For ZnO (wurtzite), the strain along [0001] under uniaxial stress is sought at which the volume per atom equals 11.756 Å³, with a tolerance of 0.007 Å³. The values are obtained from calculations with r2SCAN in the unnamed plane-wave code. Only the settings -1.2, 0, +1.2 and +2.4 % are accessible to calculation.

The starting point is +1.2 %, which gives 11.855 Å³. It is known that stretching a crystal usually gives it more volume. As the value at this stage is too high, the search proceeds to −1.2 %, which gives 11.761 Å³. The result is therefore close enough to the target of 11.756 Å³, and the search ends after two runs.